The question is which biaxial strain in the (0001) plane brings the band gap of ZnSiN2 (R3m) to 0.80 eV, within 0.01 eV. Calculations with PBEsol in VASP 6.6.1 answer it. Runs are possible only at -2.4, -1.6, -0.8 and 0 %.

The search starts at 0 %. The result is 0.68 eV.

The first setting lay at the edge of the range. The resulting value was too low. The search could only continue in one direction. It continued with -1.6 %. The value there is 0.80 eV.

The value falls inside the tolerance. The search took two runs in all.